### Which pressure gives ZrHfO4 (P-4m2) the minimum optical phonon frequency we want?

I want the minimum optical phonon frequency of ZrHfO4 (P-4m2) to come to 95.7 cm⁻¹, within 2.0 cm⁻¹, and I search for the pressure that achieves this with PET-OMat-S calculations in UPET 0.3.1. Runs are available at 0, 2, 4 and 6 GPa and at no other setting.

My first run, at 0 GPa, gives 73.4 cm⁻¹. Because the first setting was already the last one available in its direction, a value that is too low leaves me with one side to search. I pick 4 GPa and obtain 94.7 cm⁻¹. That is within the tolerance, which ends the search.